### Matching a target effective electron mass among crystals that contain boron

Which of 11 crystals that contain boron has an effective electron mass of 0.282 mₑ, within 0.010 mₑ? The effective electron mass is calculated with PBE in ABINIT, one candidate at a time. Before these calculations, the crystal structures were relaxed with PBEsol. For every candidate, earlier calculations provide the band gap, listed below.

| candidate | band gap (eV) |
|---|---|
| BP (zinc blende) | 1.231 |
| BN (wurtzite) | 5.170 |
| InBN2 (P3m1) | 0.868 |
| Ga3BP4 (P-43m) | 1.169 |
| BN (zinc blende) | 4.537 |
| BP (wurtzite) | 0.999 |
| GaBP2 (P-4m2) | 0.347 |
| MgZrB2O6 (R-3) | 4.357 |
| BPO4 (I-4) | 7.468 |
| B3P2N (Imm2) | 0.667 |
| B4PN3 (Cm) | 1.286 |

For crystals that contain boron, earlier data suggest the band gap and the effective electron mass mostly rise together: a larger band gap usually means a larger effective electron mass. This steers the search.

1. The search opens with InBN2, and the result is 0.184 mₑ.
2. The result is below the target. Moving to a larger band gap, we try BP (zinc blende) (1.231 eV), which gives 0.313 mₑ.
3. The result is above the target. Moving to a smaller band gap, we try Ga3BP4 (1.169 eV), which gives 0.285 mₑ.

That matches 0.282 mₑ closely enough, so this crystal is the one.